BN (Fmm2): reaching a target lattice parameter c by varying the pressure

Here I looked for the pressure that gives BN (Fmm2) a lattice parameter c of 4.3423 Å, allowing a deviation of 0.0009 Å. All runs used rev-vdW-DF2 in Quantum ESPRESSO. One thing to be aware of is that the setting cannot be varied freely. Runs are possible at 0, 1, 2 and 4 GPa and at no other values.

A first run at 0 GPa gives 4.3476 Å. The current result is too high, and pressure usually shortens the lattice parameters. Putting those two together, the next setting to try was 2 GPa. It gave 4.3379 Å. A linear estimate from the last two runs suggests 1.1 GPa. I ran the nearest available setting, 1 GPa, and got 4.3426 Å. That is close enough to 4.3423 Å, so no further runs were needed.